Screening of crystals of space group Pmn2_1 by formation energy

Among 8 crystals of space group Pmn2_1, a crystal with a formation energy within 0.0300 eV/atom of -0.2079 eV/atom is sought. Each candidate is calculated in turn with PBE+D3(BJ), using GPAW 26.7.0. For all candidates, the mean atomic mass is known in advance:

| candidate | mean atomic mass (u) |
|---|---|
| CoCuSb6 | 106.63 |
| Sb4Se5S | 91.40 |
| VBiTe4 | 128.39 |
| SnO | 67.35 |
| NbBiTe4 | 135.38 |
| TaBiTe4 | 150.05 |
| InAuSbCl | 117.25 |
| WMoTeS3 | 83.93 |

Earlier results for crystals of space group Pmn2_1 show that those with a higher mean atomic mass mostly have a higher formation energy. This trend guides the choice of candidates.

A first calculation for TaBiTe4 gives -0.1575 eV/atom. The result exceeds the target. The next candidate therefore has a lower mean atomic mass: NbBiTe4 (135.38 u), which gives -0.1827 eV/atom. This result lies within the tolerance, so this crystal is the one looked for.